This search runs through 8 crystals that contain cadmium, one calculation at a time, until one has a formation energy of -0.318 eV/atom, within 0.040 eV/atom. All calculations use WC in SIESTA 5.4.2.

We already know the mean atomic mass of all candidates. The table lists it.

| candidate | mean atomic mass (u) |
|---|---|
| Cd3Te2S (P-3m1) | 104.08 |
| MgZn2Cd2S5 (R3m) | 54.02 |
| Mg2ZnCdSeS3 (Cm) | 50.19 |
| ZnCdSiO4 (Imma) | 38.55 |
| CdPbS2 (P3m1) | 95.93 |
| BeCd3O4 (I-42m) | 51.28 |
| ZnCdTeSe (P3m1) | 96.09 |
| MgZn2Cd3O6 (P3m1) | 49.02 |

Previous results for crystals that contain cadmium point to a pattern. Those with a higher mean atomic mass tend to have a higher formation energy, and this pattern steers the search.

1. First in line is MgZn2Cd2S5, with a result of -0.862 eV/atom.
2. To bring the value up toward the target, we take CdPbS2, with a higher mean atomic mass of 95.93 u. Its result is -0.511 eV/atom.
3. The last result lies below the target, which calls for a higher mean atomic mass. The candidate Cd3Te2S, at 104.08 u, yields -0.335 eV/atom.

This result is within the tolerance, and so this crystal is the answer to the search.